Target: a volume per atom of 15.094 Å³ (tolerance 0.200 Å³) for Li2AsCl (P-6m2), adjusted through the pressure. Method: PET-OMAD-S, UPET 0.3.1. Calculations are available only at 0, 2, 4, 6 and 8 GPa.

The first run, at 0 GPa, gives 18.174 Å³. The result is too high. The side of the next step is fixed by the fact that pressure lowers the volume per atom, and the run at 4 GPa gave 16.294 Å³.

Drawing a straight line through the last two points places the target at about 6.6 GPa. The run at 6 GPa, the nearest available setting, gives 15.646 Å³. The last two results, connected by a straight line, meet the target at about 7.7 GPa. At 8 GPa, the closest available setting, the result is 15.122 Å³. This is within the tolerance, and the search ends after four runs.